The question is which of 12 crystals that contain oxygen has an effective electron mass of 0.952 mₑ, within 0.030 mₑ. I calculate the effective electron mass with PBE in CP2K 2026.2, one candidate at a time. Before these calculations, all structures had been relaxed with PBEsol. Earlier calculations give the band gap for each candidate, as follows.

```
candidate           band gap (eV)
MgZnO2 (Pmc2_1)              2.02
SrCaZrSnO6 (P4mm)            2.62
ScInCu2O4 (P312)             1.19
Sr4ZrTi3O12 (Pmmm)           2.03
SiGeSnCO8 (Imm2)             1.94
Na2TeO3 (P-3)                3.19
BaCaZr2O6 (Pmm2)             3.40
Al2PbO4 (Ama2)               3.96
LuAlIn2O6 (R3)               2.49
MgZn4O5 (P3m1)               0.97
NaLiBi2O6 (R32)              0.60
ScAuSn2O6 (Pmm2)             0.59
```

My choice follows a trend from earlier results for crystals that contain oxygen: a larger band gap mostly means a larger effective electron mass.

1. Starting with ScInCu2O4, I obtain an effective electron mass of 0.608 mₑ.
2. Below the target, so next comes LuAlIn2O6, whose band gap is larger at 2.49 eV. It gives 0.285 mₑ.
3. This is against the rule of thumb: LuAlIn2O6 lies further from the target than before. Other factors besides band gap play a part, so I keep searching. Since the result is below the target, I picked a crystal with a larger band gap: Al2PbO4, at 3.96 eV. It gives 0.933 mₑ.

That matches the target of 0.952 mₑ, and the search ends after three runs.